Task: find the strain along [001] under uniaxial stress at which ZrSn3C4 (P-43m) has a band gap of 1.63 eV (tolerance 0.01 eV). Calculations are run with PBEsol in FLEUR. Calculations can be carried out at 0, +0.5, +1 and +1.5 % and at no other settings.

Starting at +1.5 %, a value of 1.56 eV is found.
The first run was made at an end of the available range and gave a value that was too low, so only settings on one side remain. +1 % was run next and gave 1.60 eV.
A straight line through the last two runs reaches the target at about +0.63 %. The nearest available setting, +0.5 %, gives 1.63 eV.
This falls within the tolerance, so no further settings were tried.